At what strain along [110] under uniaxial stress does the minimum optical phonon frequency of AlCu (P4/mmm) come to 209.9 cm⁻¹, within 0.7 cm⁻¹? Calculations with PET-OMat-S in UPET answer this. Results are available solely for -2.25, -1.5, -0.75 and 0 %.

The first run, at -1.5 %, gives 204.9 cm⁻¹. This is too low, and the direction is not yet known, so a second run is made at 0 %, giving 214.3 cm⁻¹. A straight line through the last two runs reaches the target at about -0.70 %, and the nearest available setting, -0.75 %, gives 209.4 cm⁻¹. This is within the tolerance of the target, and the search ends.